Our target is a degree of spin polarisation near the Fermi level of 72 %, with a tolerance of 1 %. The candidates are 9 crystals that contain nickel. We compute their degrees of spin polarisation near the Fermi level one by one with r2SCAN+rVV10 in the unnamed code. All crystal structures had been optimized with PBEsol before the calculations.

We already have the mean atomic mass for each crystal. It is shown in the table.

| candidate | structure | mean atomic mass (u) |
|---|---|---|
| NiPd | P4/mmm | 83 |
| Ni3Pd4 | R-3m | 86 |
| FeNi2 | I4/mmm | 58 |
| FeNi | P4/mmm | 57 |
| MnFe4Ni5 | P2/m | 57 |
| CoNiRu | P2_1/m | 73 |
| Co2Ni2PdPt | P3m1 | 89 |
| Co2Ni2Cu | R-3m | 60 |
| AlCoNi2 | R-3m | 51 |

Among crystals that contain nickel, a higher mean atomic mass mostly goes with a higher degree of spin polarisation near the Fermi level. This is known from earlier results. It helps us choose the next candidate. A first calculation for FeNi2 yields a degree of spin polarisation near the Fermi level of 52 %. This is too low. So we choose a crystal with a higher mean atomic mass: CoNiRu, with 73 u. It gives 12 %. With CoNiRu, the search took a step backwards. The mean atomic mass is evidently not the only influence. We keep searching. We are below the target. We therefore move to a higher mean atomic mass. The candidate Co2Ni2PdPt has 89 u and gives 71 %. This lies within the tolerance. The search therefore stops at this crystal.